Calculations with MACE-MPA-0 in MACE 0.3.16 are used to answer one question: at which strain along [010] under uniaxial stress does SnSeS (Cc) reach a transverse strain of −0.17 %, within 0.03 %? The choice is restricted. Runs are possible at -1.6, -0.8, +0.8 and +1.6 %, and not at values in between.

At −0.8 %, the starting point, the value comes out as 0.17 %.

Here the result is too high. Since a crystal that is stretched in one direction usually shrinks across it, we can tell where to look rather than guess. The next run uses +0.8 %, and it yields −0.16 %.

That is close enough to −0.17 %, and we can stop here.